Which of the crystals of space group Immm reaches the wanted shear modulus?

Which of 15 crystals of space group Immm has a shear modulus of 28 GPa, within 5 GPa? We calculate the shear modulus one candidate at a time with PET-MAD-S 1.6 in UPET. The candidates and their volumes per atom, known from earlier calculations, appear in the table.

```
candidate,volume per atom (Å³)
Na9Sb2P,24.271
VMo3,15.073
MgHfB4,9.741
GaSb,23.324
Li4AgBr2Cl3,19.453
ZrTi4N5,10.117
Y2In3N5,13.445
TaV2C3,9.725
NbV2C3,9.841
Rb2CdI3Cl,40.969
La3Au4Sn4,25.153
Hf2TaC3,11.949
Y3SeS2,22.042
Y2Sc2InN5,12.969
Sn3Se2S,26.529
```

The search relies on earlier results for crystals of space group Immm, in which a larger volume per atom mostly comes with a lower shear modulus.

1. First we calculate MgHfB4 and obtain 142 GPa.
2. The result is too high, so we move to a crystal with a larger volume per atom: La3Au4Sn4, with 25.153 Å³. It gives 29 GPa.

This is the crystal in question, and the search ends after two runs.